Here I looked for the pressure that gives Si4GeC5 (Cm) a density of 3.76 g/cm³, allowing a deviation of 0.01 g/cm³. All runs used PBE in VASP. One thing to be aware of is that the setting cannot be varied freely. Runs are possible at 0, 4, 8 and 12 GPa and at no other values.

The first run, at 8 GPa, gives 3.90 g/cm³.

The current result is too high, and pressure raises the density. Putting those two together, the next setting to try was 4 GPa. It gave 3.83 g/cm³.

A straight line through the last two runs reaches the target at about 0.0 GPa. The nearest setting available is 0 GPa, which gives 3.76 g/cm³.

That is close enough to 3.76 g/cm³, so no further runs were needed.